Which of 12 tin-doped crystals reaches a substitution energy of 1.7 eV? A deviation of up to 0.1 eV is accepted. The candidates are calculated one after the other, using LDA in CP2K.

Input data: the change in volume per atom of each candidate, from earlier calculations.

```
candidate  crystal structure                      defect  change in volume (%)
AlGaPN                  Pmm2  Sn-doped, cell of 32 atoms                 1.783
PbO2                    Pnma  Sn-doped, cell of 24 atoms                -1.261
Si7Ge                   P3m1  Sn-doped, cell of 32 atoms                 1.506
Al2SbAs                 C222  Sn-doped, cell of 24 atoms                 1.847
Al3InO6                   R3  Sn-doped, cell of 40 atoms                 3.813
CaCd2P2                P-3m1  Sn-doped, cell of 30 atoms                 2.063
ZnS                   P6_3mc  Sn-doped, cell of 32 atoms                 3.204
CdP2                  Pna2_1  Sn-doped, cell of 24 atoms                 2.991
Al3AsPN                 Imm2  Sn-doped, cell of 30 atoms                 1.794
SiGe2Pb                  R3m  Sn-doped, cell of 28 atoms                -0.545
AlInP2                   R3m  Sn-doped, cell of 28 atoms                -0.133
GeO2                P4_2/mnm  Sn-doped, cell of 48 atoms                 1.770
```

The choice of candidates relies on earlier results for tin-doped crystals. There, the substitution energy mostly rises with the change in volume per atom. Those with a larger change in volume per atom mostly have a higher substitution energy.

The first candidate is Sn-doped SiGe2Pb. Its substitution energy comes out as -0.4 eV. The result falls short. The search moves to a larger change in volume per atom. The candidate is Sn-doped Si7Ge, at 1.506 %. The result is 0.6 eV. By a straight line through the last two points, the target needs a change in volume per atom of about 3.762 %. Of the remaining crystals, Sn-doped Al3InO6 is closest with 3.813 %. It yields 6.8 eV. A linear estimate from the last two results gives a change in volume per atom of about 1.915 %. The closest remaining candidate is Sn-doped Al2SbAs, with 1.847 %. Its result is 1.4 eV. The target should lie near a change in volume per atom of 1.956 %, by a straight line through the last two results. Sn-doped CaCd2P2 has 2.063 %, the nearest value left. The calculation gives 1.6 eV. This crystal is the one sought. The search ends after five runs.